For LuZr (Cm), I look for the strain along [010] under uniaxial stress that brings the volume per atom to 24.612 Å³, with a tolerance of 0.020 Å³. Each run is a PBEsol calculation in the unnamed plane-wave code. For this question, I am limited to -2.4, -1.6, -0.8 and 0 %.

My first run is at -1.6 %. The result is 24.385 Å³. My result is too low at this point. Since stretching a crystal usually gives it more volume, the next setting should be 0 %. It gives 24.607 Å³. With this I have reached 24.612 Å³ within the tolerance, after two runs in all.